# Finding the biaxial strain in the (100) plane that gives Al3InSb4 (Pmm2) a chosen mean nearest-neighbour distance

This example asks at which biaxial strain in the (100) plane the mean nearest-neighbour distance of Al3InSb4 (Pmm2) equals 2.703 Å, to within 0.002 Å. We answer it by calculations in VASP 6.6.1 with PBE. Calculations are available only at the following settings: -2.25, -1.5, -0.75 and 0 %.

A first run at 0 % yields 2.716 Å. The value so far is too high. Since stretching a crystal usually moves its atoms apart, the next setting should lie on the side this indicates, so we try -1.5 %. It gives 2.691 Å. If we draw a straight line through the last two results, it meets the target near -0.78 %. We run at -0.75 %, the closest setting available, and obtain 2.703 Å. With this, the target of 2.703 Å is met within the tolerance, and the search is complete.

All the runs discussed so far appear in the table below, listed in the order they were done.

\begin{tabular}{lr}
\hline
strain (\%) & mean nearest-neighbour distance (Å) \\
\hline
0 & 2.716 \\
-1.5 & 2.691 \\
-0.75 & 2.703 \\
\hline
\end{tabular}